### Determination of the biaxial strain in the (001) plane at which WMo4As4P (Cm) attains a target volume per atom

Calculations with LDA in SIESTA were used to find the biaxial strain in the (001) plane that brings the volume per atom of WMo4As4P (Cm) to 15.481 Å³ within 0.020 Å³. Within this data set, the setting takes the values 0, +0.8, +1.6 and +2.4 % only.

A first run was made at +2.4 %. It gives 15.939 Å³. It is known that stretching a crystal usually gives it more volume. As the value so far is too high, the next run used +0.8 % and yielded 15.629 Å³.

From a straight line through the previous two runs, the target is expected at about +0.04 %. The next run was therefore made at 0 % and gives 15.477 Å³. This is within the tolerance, and the search ends after three runs.